In search of the right biaxial strain in the (001) plane: the volume per atom of Au2Pb (cubic Laves)

My question here is simple: what biaxial strain in the (001) plane brings the volume per atom of Au2Pb (cubic Laves) to 21.10 Å³, give or take 0.03 Å³? To find out, I ran PBEsol calculations in SIESTA 5.4.2. The settings available to me were limited to -2, -1, 0, +1 and +2 %.

At 0 %, the result is 20.92 Å³. So far the value was too low. It is well established that stretching a crystal usually gives it more volume, so the next setting to try was +2 %, and it gave 21.21 Å³. A straight line through the last two runs reaches the target at about +1.2 %. The nearest setting available is +1 %, and it gives 21.10 Å³. Since this is within the tolerance, there was no need for another run.